Which strain along [0001] under uniaxial stress yields a density of 4.56 g/cm³ (within 0.01 g/cm³) for MnS (NiAs type)? We answer with PBE calculations in VASP. Only -3.6, -2.4, -1.2 and 0 % are available as settings for the runs.

The search begins at 0 %, which gives 4.48 g/cm³. The current result is too low. We use the fact that stretching a crystal usually lowers its density and choose -2.4 % as the next setting. This run gives 4.54 g/cm³. The linear estimate from the last two runs points to about -3.2 %. We run at -3.6 %, the closest available setting, and obtain 4.57 g/cm³. That is close enough to the target 4.56 g/cm³, and the search ends. It takes three runs in total.

The following table collects the runs in the sequence in which they are carried out.

| strain (%) | density (g/cm³) |
|---|---|
| 0 | 4.48 |
| -2.4 | 4.54 |
| -3.6 | 4.57 |